Setting the change in volume per atom of Lu2MgO4 (I4/mmm) by variation of pressure

Calculations with MACE-MPA-0+D3(BJ), performed in MACE, were used to establish at which pressure the change in volume per atom of Lu2MgO4 (I4/mmm) came to -3.601 % within a tolerance of 0.100 %. Only the settings 1.5, 3, 4.5 and 6 GPa were accessible to the calculations.

A first calculation was carried out at 4.5 GPa and gave -2.738 %.

This was higher than the target. A single result did not show in which direction to move, so the calculation was repeated at 6 GPa, which gave -3.543 %. As this was within the tolerance, the search stopped at that point.